A target maximum zone-centre phonon frequency without LO shift among crystals of four elements

We're looking among 15 crystals of four elements for one with a maximum zone-centre phonon frequency without LO shift of 619 cm⁻¹, give or take 20 cm⁻¹. Each candidate is calculated with PBEsol in VASP, one after the other. What we already know for every candidate is the mean atomic mass, listed here.

| candidate | structure | mean atomic mass (u) |
|---|---|---|
| InGaZnO4 | R3m | 44.8 |
| NaLiAg2Se2 | P4mm | 67.3 |
| SrHfRu4Si4 | C2/m | 78.3 |
| B5SbAs2P2 | Imm2 | 38.8 |
| TaAg3Te2Se2 | Cmm2 | 114.7 |
| LiZnPSe4 | I-4 | 59.9 |
| Tl2CdGeTe4 | I-42m | 138.0 |
| LiMgRhSn | F-43m | 63.2 |
| CdHgTeS | P4/mmm | 118.2 |
| SrMg2InGe | I4mm | 64.7 |
| ScGaHgO4 | R3m | 54.2 |
| CdHg3TeS3 | P3m1 | 117.2 |
| MnAlNiAu | Pmmm | 84.4 |
| LaCN2Cl | P2_1/m | 42.9 |
| AlInSbN | P-4m2 | 69.4 |

So for crystals of four elements, the earlier results suggest a rule: when the mean atomic mass is higher, the maximum zone-centre phonon frequency without LO shift is mostly lower. We use that to pick candidates.

For the first run we take CdHgTeS and get 166 cm⁻¹. We're under the target, so the next candidate should have a lower mean atomic mass. MnAlNiAu has 84.4 u, and it comes out at 324 cm⁻¹. Since that's too low, we look for a lower mean atomic mass. For SrMg2InGe the mean atomic mass is 64.7 u, and the result is 255 cm⁻¹. The rule of thumb doesn't hold for SrMg2InGe: the result got further from the target, so other things matter besides the mean atomic mass. Since that's too low, we look for a lower mean atomic mass. For B5SbAs2P2 the mean atomic mass is 38.8 u, and the result is 745 cm⁻¹. A straight line through the last two results puts the target at a mean atomic mass of about 45.5 u. Of the crystals left, InGaZnO4 comes nearest with 44.8 u, and it gives 625 cm⁻¹. This result falls within the tolerance, which makes this crystal the one being looked for.